### Searching crystals of space group Pm for a target transverse speed of sound

Stillinger-Weber calculations in LAMMPS, one candidate at a time, are used to find which of 10 crystals of space group Pm has a transverse speed of sound of 2.48 km/s to within 0.03 km/s. The candidates and their mean nearest-neighbour distances, as found in earlier calculations, are as follows.

\begin{tabular}{lr}
\hline
candidate & mean nearest-neighbour distance (Å) \\
\hline
Zn2Cd2Se3S & 2.4490 \\
Zn4Te3Se & 2.5516 \\
ZnCd3Te4 & 2.7252 \\
Zn8Cd2Te3Se4S3 & 2.4602 \\
Zn4TeSe2S & 2.4350 \\
Cd4TeSeS2 & 2.5712 \\
Cd4TeSe2S & 2.5988 \\
Zn8Cd2TeSe4S5 & 2.4091 \\
Hg4TeSe2S & 2.6041 \\
Cd5TeSe3S & 2.6053 \\
\hline
\end{tabular}

For crystals of space group Pm, earlier results link mean nearest-neighbour distance and transverse speed of sound: where the mean nearest-neighbour distance is larger, the transverse speed of sound is mostly lower. This sets the order of the search. The first candidate is Zn8Cd2TeSe4S5. Its transverse speed of sound comes out as 2.62 km/s. To bring the value down, Zn2Cd2Se3S is chosen for its larger mean nearest-neighbour distance (2.4490 Å). Result: 2.54 km/s. A linear estimate puts the target at a mean nearest-neighbour distance of about 2.4789 Å. Zn8Cd2Te3Se4S3 comes nearest with 2.4602 Å and yields 2.46 km/s. That is within the tolerance around the target of 2.48 km/s, so this crystal is the answer. The search took three runs.